Our task is to find the pressure at which Cd3Te2S (Cm) has a lattice parameter a of 19.49 Å, within 0.02 Å. We shall do this by running PBE calculations in Quantum ESPRESSO. Each calculation has to use one of the settings listed here: 0, 0.5, 1 and 2 GPa.

The first run, at 2 GPa, gives 19.33 Å.

With the value currently too low, we can use the fact that pressure usually shortens the lattice parameters. This points us to 0.5 GPa, which gives 19.56 Å.

If we draw a straight line through the last two results, it meets the target at roughly 0.96 GPa. We therefore run at 1 GPa, the closest available setting, and get 19.48 Å.

This lies within the tolerance, so the search is finished after three runs.